Looking for the biaxial strain in the (10-10) plane that gives Al2GaN3 (P-3m1) the wanted mean nearest-neighbour distance

Looking for the biaxial strain in the (10-10) plane that puts the mean nearest-neighbour distance of Al2GaN3 (P-3m1) at 2.0317 Å to within 0.0010 Å, using PET-OMAD-S calculations in UPET. The available settings are limited to 0, +1.2, +2.4 and +3.6 %, and the answer must be sought among these.

Starting point 0 %, result 2.0433 Å. Since the first run already used an extreme setting and its value was too high, the search can only move one way. +1.2 % is next and gives 2.0367 Å. Drawing a straight line through the last two points puts the target near +2.1 %. So next is +2.4 %: 2.0314 Å. This falls within the tolerance of the target, and the search ends after three runs.